## Finding the biaxial strain in the (0001) plane at which Si5Ge (P3m1) reaches a given volume per atom

The task is to determine at which biaxial strain in the (0001) plane the volume per atom of Si5Ge (P3m1) comes to 21.68 Å³ within 0.04 Å³. Each run is a PET-OMat-S calculation in UPET 0.3.1. In this exercise the calculations can be carried out only at the settings 0, +0.75, +1.5 and +2.25 %, so the answer must be chosen from among these values.

We begin at 0 % and obtain 20.89 Å³. So far the value is too low. Since stretching a crystal usually gives it more volume, the next setting should lie on the side that corrects this, and we therefore try +1.5 %, which gives 21.41 Å³. A linear estimate from the last two points puts the target at roughly +2.28 %, so the next run is at +2.25 %, the nearest setting we can use. It yields 21.67 Å³. The result is within the tolerance of the target, so we stop here, having made three runs.